The pressure is varied until the c-axis product of resistivity and mean free path of Be (hcp) equals 25.08 ×10⁻¹⁶ Ω m² to within 0.03 ×10⁻¹⁶ Ω m². Each run is a calculation with r2SCAN+rVV10 in VASP. The set of admissible settings is restricted to 0, 4, 8, 12 and 16 GPa.

Starting at 0 GPa, the value obtained is 25.32 ×10⁻¹⁶ Ω m². At the extreme setting used first, the computed value is too high. The remaining settings lie on a single side, and 8 GPa is taken next. It gives 25.07 ×10⁻¹⁶ Ω m². The result matches the target within the tolerance, and the workflow stops after two runs.